Which biaxial strain in the (010) plane gives NbW2MoSe8 (Imm2) the wanted density

For NbW2MoSe8 (Imm2), the biaxial strain in the (010) plane giving a density of 8.01 g/cm³ within 0.01 g/cm³ is sought by calculation (PBE+D3(BJ), VASP). Runs can be set up at 0, +0.75, +1.5 and +2.25 %. Intermediate settings are not possible.

At 0 % the first run gives 8.20 g/cm³.

With the value too high, +1.5 % is taken next, since stretching a crystal usually lowers its density. Obtained: 8.01 g/cm³.

That meets the target 8.01 g/cm³ within tolerance. Search stopped after two runs.